Which of 14 crystals that contain bismuth has an effective hole mass of 1.23 mₑ, within 0.06 mₑ? We calculate the effective hole mass with PBE in FLEUR MaX-R8.1, one candidate at a time. All calculations start from crystal structures relaxed with PBEsol.

The table below gives the minimum direct gap for each candidate, taken from earlier calculations.

```json
[
  {"candidate": "Rb2KBiF6", "structure": "Fm-3m", "minimum direct gap (eV)": 4.843},
  {"candidate": "Ba3Bi2O6", "structure": "I4/mmm", "minimum direct gap (eV)": 0.963},
  {"candidate": "Li3Bi", "structure": "Fm-3m", "minimum direct gap (eV)": 1.104},
  {"candidate": "LuBi2ClO4", "structure": "P4/mmm", "minimum direct gap (eV)": 1.581},
  {"candidate": "TlBiI4", "structure": "Cmmm", "minimum direct gap (eV)": 1.007},
  {"candidate": "AlBiO3", "structure": "R-3c", "minimum direct gap (eV)": 2.740},
  {"candidate": "LiBiO3", "structure": "C2/m", "minimum direct gap (eV)": 1.279},
  {"candidate": "CaMg2Bi2", "structure": "P-3m1", "minimum direct gap (eV)": 0.573},
  {"candidate": "Mg3BiH3", "structure": "Pm-3m", "minimum direct gap (eV)": 1.485},
  {"candidate": "CaMg2BiAs", "structure": "P3m1", "minimum direct gap (eV)": 0.605},
  {"candidate": "LiTl2BiCl6", "structure": "P4/mmm", "minimum direct gap (eV)": 1.614},
  {"candidate": "CaMg2BiP", "structure": "P3m1", "minimum direct gap (eV)": 0.674},
  {"candidate": "NaBiTeSe", "structure": "P3m1", "minimum direct gap (eV)": 0.846},
  {"candidate": "AlBiO3", "structure": "R3m", "minimum direct gap (eV)": 2.962}
]
```

Among crystals that contain bismuth, a larger minimum direct gap usually goes with a larger effective hole mass, according to earlier results. This helps us decide which candidate to try next.

First up is AlBiO3 (R-3c). Its effective hole mass is 1.05 mₑ. The result is below the target. We therefore move to a larger minimum direct gap and try AlBiO3 (R3m) (2.962 eV), which gives 1.27 mₑ. That does it: AlBiO3 (R3m) gives 1.27 mₑ, close enough to 1.23 mₑ, and we needed two runs.